This brief records a search for the pressure that brings the lattice parameter c of MgSnO2 (P4mm) to 4.14 Å, to within 0.04 Å, using PBE+D3(BJ) as implemented in VASP. Calculations are available only at the following settings: 0, 2, 4 and 8 GPa.

The first run, at 0 GPa, gives 4.58 Å.

At this stage the result is too high. It is known that pressure usually shortens the lattice parameters. The search therefore moves to 4 GPa, where the value is 4.11 Å.

This lies within the tolerance, and the search ends here.